# Control of the mean nearest-neighbour distance of ZrHf4Se10 (single layer) by biaxial strain in its plane

We determine, with PET-OMAD-S in UPET, the biaxial strain in its plane at which ZrHf4Se10 (single layer) attains a mean nearest-neighbour distance of 2.6892 Å to within 0.0020 Å. The accessible settings are restricted to 0, +1.2, +2.4 and +4.8 %.

Starting at +2.4 % gives 2.6735 Å. The current value is too low, and stretching a crystal usually moves its atoms apart. The search therefore moves to +4.8 %, with 2.6902 Å. The result lies within tolerance, so the search stops after two runs. Interpolated, the setting for exactly 2.6892 Å is about +4.66 %.